## Density among crystals that contain carbon

The task is to find a crystal with a density of 13.3 g/cm³, within 0.4 g/cm³, among 11 crystals that contain carbon. The density of each candidate is computed separately with revPBE in SIESTA. Known values of the mean atomic mass for the candidates are as follows.

\begin{tabular}{lr}
\hline
candidate & mean atomic mass (u) \\
\hline
Al4C3 (R-3m) & 20.6 \\
TaC (NiAs type) & 96.5 \\
TaC (WC type) & 96.5 \\
TaVC (P3m1) & 81.3 \\
B4C (R-3m) & 11.1 \\
Ti3AlC (Pm-3m) & 36.5 \\
MgAl2C2 (P-3m1) & 20.5 \\
Nb2CN (P4/mmm) & 53.0 \\
TiWCN (R3m) & 64.4 \\
ZrTaC2 (R-3m) & 74.0 \\
TaVC2 (P-3m1) & 64.0 \\
\hline
\end{tabular}

The choice is guided by a trend seen in earlier results for crystals that contain carbon: a higher mean atomic mass mostly comes with a higher density.

1. The first run concerns B4C and gives 2.4 g/cm³.
2. The result falls short of the target. We therefore choose TaC (NiAs type), whose mean atomic mass is higher (96.5 u), and obtain 13.5 g/cm³.

The condition is satisfied, and the search is complete after two runs.